**A crystal with a set band gap among crystals of three elements**

The task is to find a crystal with a band gap of 2.5 eV, within 0.1 eV, among 16 crystals of three elements. Calculations run one by one with LDA in SIESTA. The crystal structures were relaxed beforehand with PBE.

The table lists the mean atomic mass of all candidates, known beforehand.

| candidate | structure | mean atomic mass (u) |
|---|---|---|
| Mn3Cu2O5 | R-3m | 37.19 |
| Ti6Si2B | P-62m | 39.35 |
| Mg3Se2S | P3m1 | 43.82 |
| ZrRh3B2 | P6/mmm | 70.26 |
| Ca3ZnO4 | Pm-3m | 31.20 |
| Cr2MoSi6 | C222 | 40.94 |
| Sc2InN3 | I4/mmm | 41.13 |
| TaV3O8 | Pmmm | 38.48 |
| TaNbO5 | P2_1/m | 50.55 |
| ZrTiO4 | P-4m2 | 33.85 |
| Co4Si3Ge | R3 | 49.08 |
| RuPbO3 | Imma | 71.25 |
| TiSiC2 | P6_3mc | 24.99 |
| GaPO4 | P3_121 | 27.45 |
| YAl3O6 | Cm | 26.58 |
| SiGeO4 | I4_1md | 27.45 |

Earlier results for crystals of three elements show a trend. Those with a higher mean atomic mass mostly have a smaller band gap. This guides the choice of the next candidate.

First: TaNbO5. Result: 2.0 eV.

That is too low. Next comes a crystal with a lower mean atomic mass: Mg3Se2S, at 43.82 u. It gives 2.5 eV.

This is the crystal the search was for. The search ends.